### Mean nearest-neighbour distance of Mg2Cu5 (I4/mmm) as a function of biaxial strain in the (001) plane

Calculations with PBE in VASP 6.6.1 are used to determine the biaxial strain in the (001) plane at which Mg2Cu5 (I4/mmm) has a mean nearest-neighbour distance of 2.596 Å, within 0.001 Å. Because the runs were restricted to -1.5, 0, +1.5 and +3 %, intermediate settings are not considered here.

The first run, at 0 %, gives 2.604 Å.

As the result is too high and stretching a crystal usually moves its atoms apart, the search moves to -1.5 %. That run gives 2.596 Å.

Since the target of 2.596 Å is met within the tolerance, the search stops here.